# Crystals of space group F-43m: screening by density

The question here is which of the 12 crystals of space group F-43m comes to a density of 3.304 g/cm³, to within 0.100 g/cm³. Calculations are done one candidate at a time, with PBE in VASP.

For reference, the mean atomic mass of every candidate is given below.

```
candidate,mean atomic mass (u)
BaSrTbTaO6,66
BaSrDyNbO6,58
CsRbSnBr6,91
BaSrCaMoO6,46
Mg4SnPbO8,39
LiInCdNi,73
BaHfMoO6,56
LiLaHfTiO6,47
LiCr4AlS8,36
BaCaYBiO6,57
KSrLaWO6,55
ZrHfAlFe,88
```

Earlier results for crystals of space group F-43m show that those with a higher mean atomic mass mostly have a higher density, and this guided the choice of candidates.

The search begins with BaCaYBiO6, whose density comes out at 5.969 g/cm³.

Too high. Moving to a lower mean atomic mass, the search takes LiCr4AlS8, at 36 u, which returns 3.272 g/cm³.

This crystal meets the target within the tolerance, and the search finished after two runs.